At which pressure does the volume per atom of NiCu2Ag3Sn2 (R3m) come to 15.1 Å³, within 0.1 Å³? Calculations with LDA in CP2K answer the question. For this question, the data set offers runs at 0, 4, 8 and 12 GPa and nowhere else.

We start at 0 GPa and obtain 15.6 Å³. The value so far is too high. Since pressure lowers the volume per atom, the search moves to 8 GPa, which gives 14.7 Å³. From a linear estimate through the last two points, the target lies near 4.4 GPa. We take 4 GPa, the nearest setting, and get 15.1 Å³. The result is close enough to the target, and no further run is needed.